Target: minimum direct gap of 5.0 eV ± 0.1 eV among 11 crystals of space group C2 that contain oxygen. Candidates are calculated one by one with LAK in VASP 6.6.1. Structures were relaxed beforehand with PBEsol. Candidates with their known mean atomic mass:

```
candidate  mean atomic mass (u)
Si3SnO8                   27.58
Si3GeO8                   23.74
K2SnPbO3                  64.59
TiGe2O6                   32.12
Si3PbO8                   34.95
V2ZnO6                    29.25
Li4YTaO6                  32.80
Li4YSbO6                  27.87
Li2TaNbO6                 38.37
SnSiO4                    35.13
TiSiO4                    23.32
```

The choice of candidates follows a trend seen earlier for crystals of space group C2 that contain oxygen. Those with a higher mean atomic mass mostly have a smaller minimum direct gap.

Li4YTaO6 is calculated first and gives 4.8 eV. Too low. TiGe2O6, whose mean atomic mass is 32.12 u, is lower in mean atomic mass and gives 5.0 eV. This crystal meets the target within the tolerance. The search stops here.